Among 14 crystals of space group P2/m that contain oxygen, we look for one with a band gap of 3.952 eV, to within 0.200 eV. Candidates are calculated one after another with LAK in VASP. All calculations start from structures that had been relaxed with PBE.

For all candidates, the mean atomic mass is known in advance:

```json
[
  {"candidate": "Mg7ZnO8", "mean atomic mass (u)": 22.7},
  {"candidate": "Nb3WO8", "mean atomic mass (u)": 49.2},
  {"candidate": "ReWMoO9", "mean atomic mass (u)": 50.8},
  {"candidate": "Hf2TiTaO8", "mean atomic mass (u)": 59.5},
  {"candidate": "ScInCu2O4", "mean atomic mass (u)": 43.9},
  {"candidate": "ScGaSnO5", "mean atomic mass (u)": 39.2},
  {"candidate": "AlGaSnO5", "mean atomic mass (u)": 36.9},
  {"candidate": "GaInCu2O4", "mean atomic mass (u)": 47.0},
  {"candidate": "AlInCu2O4", "mean atomic mass (u)": 41.6},
  {"candidate": "InCu2BiO4", "mean atomic mass (u)": 64.4},
  {"candidate": "GaInSnO5", "mean atomic mass (u)": 47.9},
  {"candidate": "Sr4ZrHfO8", "mean atomic mass (u)": 53.4},
  {"candidate": "YScO3", "mean atomic mass (u)": 36.4},
  {"candidate": "Hf2TiVO8", "mean atomic mass (u)": 48.6}
]
```

Earlier results for crystals of space group P2/m that contain oxygen show that those with a higher mean atomic mass mostly have a smaller band gap. This guides the choice of the next candidate. The first candidate is InCu2BiO4, with a band gap of 1.707 eV. The result is too low. With a lower mean atomic mass of 49.2 u, Nb3WO8 is next and gives 0.000 eV. The result for Nb3WO8 moved away from the target, against the rule of thumb. So the mean atomic mass is not all that counts, and the search goes on. Since the value is below the target, Mg7ZnO8 follows, with its lower mean atomic mass of 22.7 u. It gives 4.640 eV. Too high, so we move to a higher mean atomic mass. For AlGaSnO5, with 36.9 u, the result is 2.941 eV. Below the target: the next choice is YScO3, with a lower mean atomic mass of 36.4 u, giving 4.134 eV. Its value matches the target of 3.952 eV within the tolerance, so this is the crystal we were looking for.